We looked for a crystal with a longitudinal speed of sound of 6.04 km/s, give or take 0.09 km/s, among 11 crystals of the Cu3Au type. Candidates were calculated one by one with PBE in GPAW.

The mean nearest-neighbour distance of every candidate is already known from earlier calculations:

| candidate | mean nearest-neighbour distance (Å) |
|---|---|
| InCd3 | 3.2199 |
| Mg3In | 3.1804 |
| YSn3 | 3.3339 |
| NbIr3 | 2.7689 |
| Sc3In | 3.1980 |
| MnNi3 | 2.5219 |
| Cd3Pd | 2.9997 |
| FeCu3 | 2.5871 |
| LaIn3 | 3.3825 |
| PtW3 | 2.8185 |
| TiPt3 | 2.7914 |

Earlier results for crystals of the Cu3Au type show that those with a larger mean nearest-neighbour distance mostly have a lower longitudinal speed of sound. This helps decide which candidate to try next. We start with InCd3, which gives 2.39 km/s. Too low. We move to a smaller mean nearest-neighbour distance and try MnNi3 (2.5219 Å), which gives 6.00 km/s. This crystal is the one we were after, and the search ends.